### MoP (WC type): setting the bulk modulus by pressure

We look for the pressure that brings the bulk modulus of MoP (WC type) to 255.6 GPa (tolerance 2.0 GPa), calculating with PET-OMAD-S in UPET. Runs are only possible at the settings 0, 2, 4, 6 and 8 GPa.

We start at 0 GPa and obtain 218.0 GPa. 4 GPa is tried next and gives 237.1 GPa. It was the only direction left, because the first run used an extreme setting and its value was too low. A linear estimate from the last two points puts the target near 7.9 GPa. We run at 8 GPa, the closest setting, and get 256.1 GPa. This meets the target of 255.6 GPa within tolerance, and the search ends after three runs in total.